We search 10 crystals that contain selenium for one with a formation energy of −0.6336 eV/atom (to within 0.0200 eV/atom), calculating candidates one by one with PET-MAD-S 1.6 in UPET 0.3.1. The mean atomic mass is already known for each candidate and is listed below.

```json
[
  {"candidate": "In2SnSe4 (I-4m2)", "mean atomic mass (u)": 94.9},
  {"candidate": "CdSnTeSe (P4/mmm)", "mean atomic mass (u)": 109.4},
  {"candidate": "Zn3CdTeSe2S (Pmm2)", "mean atomic mass (u)": 78.3},
  {"candidate": "AlGaIn2Se4 (I-42m)", "mean atomic mass (u)": 80.3},
  {"candidate": "Zn4Te2SeS (P3m1)", "mean atomic mass (u)": 78.5},
  {"candidate": "CdCu2SnSe2S2 (P1)", "mean atomic mass (u)": 72.5},
  {"candidate": "CdHg2Te2Se (P3m1)", "mean atomic mass (u)": 141.3},
  {"candidate": "SrLi4Se2Cl2 (P4/mmm)", "mean atomic mass (u)": 38.2},
  {"candidate": "MgCdSn3Se5 (Cm)", "mean atomic mass (u)": 88.8},
  {"candidate": "Zn3Hg3Te5Se (P3m1)", "mean atomic mass (u)": 126.2}
]
```

Earlier results for crystals that contain selenium show that those with a higher mean atomic mass mostly have a higher formation energy, which guides our choice among them.

Starting with Zn3CdTeSe2S, we obtain a formation energy of −0.7933 eV/atom. The value is too low, and MgCdSn3Se5, having a higher mean atomic mass of 88.8 u, is therefore examined. It gives −0.6472 eV/atom. This crystal fits the search, and no further candidates need to be checked.